We search 10 crystals of space group Pmm2 for a minimum optical phonon frequency of 97 cm⁻¹ within 3 cm⁻¹, running PET-OMat-S in UPET for one candidate after another.

Known values of bulk modulus from earlier calculations are collected here for all candidates.

```
candidate,bulk modulus (GPa)
TiWSiC,191.06
Co2Ni3PdRu2,190.12
TaNb5N6,320.90
MnCoPdPt5,176.11
TiTaCN,244.03
Fe2PdPt,127.26
GaInAsP,59.06
CoAg2Au,112.42
AlTlAsP,56.98
Mg3HgSe2S2,48.32
```

The choice of candidate follows a trend seen in earlier results for crystals of space group Pmm2: a higher bulk modulus mostly comes with a higher minimum optical phonon frequency.

The first candidate is Mg3HgSe2S2, with a minimum optical phonon frequency of 36 cm⁻¹.

The value falls short. Co2Ni3PdRu2, with a higher bulk modulus of 190.12 GPa, is tried next and gives 117 cm⁻¹.

A linear estimate from the last two results points to a bulk modulus near 155.11 GPa. The closest remaining candidate is MnCoPdPt5, at 176.11 GPa, with a result of 71 cm⁻¹.

The search ends here without a match. The results so far and the search rule put the wanted crystal at a bulk modulus between 176.11 GPa and 190.12 GPa, but none of the untried candidates falls in that range. The closest result was that of Co2Ni3PdRu2, at 117 cm⁻¹.